For Ta3Nb3V2N8 (P3m1), we searched for the biaxial strain in the (0001) plane yielding a volume per atom of 10.004 Å³ within 0.020 Å³, with each run calculated at the PBEsol level in VASP 6.6.1. Runs can be carried out only at -2.4, -1.6, -0.8 and 0 %, with no intermediate settings.

At 0 %, the initial run returns 10.135 Å³. So far the value is too high. It is known that stretching a crystal usually gives it more volume, and the search therefore continues with −0.8 %, for which we obtain 10.003 Å³. Since this is within the tolerance, the search is complete after two runs.